### Screening of aluminium-doped crystals for a target maximum gap near the Fermi level

Which of 11 aluminium-doped crystals has a maximum gap near the Fermi level of 1.254 eV, to within 0.100 eV, is determined by calculating one candidate after another with PBEsol in VASP 6.6.1. The candidates are listed below together with their distance to the site's neighbours, taken from earlier calculations.

```
candidate    crystal structure                      defect  mean distance to neighbours (Å)
SiC                zinc blende  Al-doped, cell of 32 atoms                            1.984
MgZnSiO4                  Imma  Al-doped, cell of 28 atoms                            1.956
Zr2SiGeO8                P-4m2  Al-doped, cell of 24 atoms                            1.736
Cs2CdSe2O6                R-3m  Al-doped, cell of 44 atoms                            1.973
MgZn2CdS4                 P3m1  Al-doped, cell of 32 atoms                            2.291
Sn2PbC3                   P3m1  Al-doped, cell of 24 atoms                            2.065
Si3Ge                       Pm  Al-doped, cell of 24 atoms                            2.428
Si2GeSnO8                   P1  Al-doped, cell of 24 atoms                            1.745
Zn3Cd3Se2S4               P3m1  Al-doped, cell of 36 atoms                            2.371
Mg3Zn5O8                  P3m1  Al-doped, cell of 48 atoms                            1.803
ZnCdSiO4            I2_12_12_1  Al-doped, cell of 28 atoms                            1.768
```

The choice of the next candidate was guided by earlier results for aluminium-doped crystals, according to which the maximum gap near the Fermi level mostly falls as the distance to the site's neighbours rises.

For Al-doped Si2GeSnO8, the first candidate, the maximum gap near the Fermi level is calculated to be 3.002 eV.

Since the value is too high, the search moves to a larger distance to the site's neighbours. For Al-doped Sn2PbC3, with 2.065 Å, 0.202 eV is obtained.

The straight line through the latest two results reaches the target near a distance to the site's neighbours of 1.945 Å. Al-doped MgZnSiO4, whose distance to the site's neighbours of 1.956 Å is the closest of the remaining candidates, is calculated next and gives 2.893 eV.

A linear estimate from the two most recent results points to a distance to the site's neighbours of about 2.022 Å. The nearest remaining candidate is Al-doped SiC, with 1.984 Å, for which 1.233 eV is obtained.

This crystal is thus the one sought, and no further candidates were calculated. In total, four runs were made.